Using the unnamed code with HSE06, a series of runs is made to locate the share of Si replaced by Ge at which the band gap of Si5SnN8 (Pm) matches 3.064 eV to within 0.070 eV. Only the settings 0, 40, 60, 80 and 100 % are available for these runs.

At 80 %, the starting point, the result is 3.448 eV. That is too high, but which way to go is not yet known from one run. A trial at 60 % gives 3.786 eV.

Reversing direction after a step the wrong way, a run at 100 % gives 3.106 eV. The target is reached to within tolerance, and the search ends.

For reference, the runs are summarised below in the sequence in which they were made.

```
share replaced (%),band gap (eV)
80,3.448
60,3.786
100,3.106
```